### The biaxial strain in the (0001) plane required for a given minimum direct gap of Ga2TeSe (R3m)

This entry determines the biaxial strain in the (0001) plane at which Ga2TeSe (R3m) attains a minimum direct gap of 1.36 eV, within a tolerance of 0.03 eV. The calculations use r2SCAN+D3(BJ) and were run in VASP. The available settings are restricted to -3.6, -2.4, -1.2 and 0 %, and no intermediate values can be computed.

Starting at 0 %, one obtains 0.86 eV. The next run uses -1.2 % and gives 1.10 eV. It was chosen because the first run, at a setting at one end of the range, had given a value that was too low, which left only settings on one side. A straight line through the last two runs reaches the target at about -2.5 %. The nearest available setting is -2.4 %, which gives 1.38 eV. The result is thus close enough to the target, and the search is complete after three runs.